Target: a linear thermal expansion coefficient at 300 K of 23.0 ×10⁻⁶/K, within 0.4 ×10⁻⁶/K, among 9 crystals of space group F-43m that contain silver. Each candidate is calculated in turn with PBEsol in VASP.

From earlier calculations, the formation energy of each candidate is:

```json
[
  {"candidate": "Li2AgPb", "formation energy (eV/atom)": -0.2926},
  {"candidate": "Na2AgSn", "formation energy (eV/atom)": -0.1361},
  {"candidate": "Li2AlAg", "formation energy (eV/atom)": -0.2521},
  {"candidate": "LiAgPtSn", "formation energy (eV/atom)": -0.4442},
  {"candidate": "Li2AgSn", "formation energy (eV/atom)": -0.4050},
  {"candidate": "MgAgPdSn", "formation energy (eV/atom)": -0.4222},
  {"candidate": "Li2AgGe", "formation energy (eV/atom)": -0.3447},
  {"candidate": "Li2InAg", "formation energy (eV/atom)": -0.3099},
  {"candidate": "TiAlAgIr", "formation energy (eV/atom)": -0.5148}
]
```

Among crystals of space group F-43m that contain silver, a higher formation energy has mostly gone with a larger linear thermal expansion coefficient at 300 K in earlier results, and the search uses this as a guide.

LiAgPtSn was calculated first and gives 15.1 ×10⁻⁶/K.

Since the result falls short, Li2InAg is chosen for its higher formation energy of -0.3099 eV/atom. Result: 22.7 ×10⁻⁶/K.

The crystal meets the requirement, so no further candidates are checked. Total: two runs.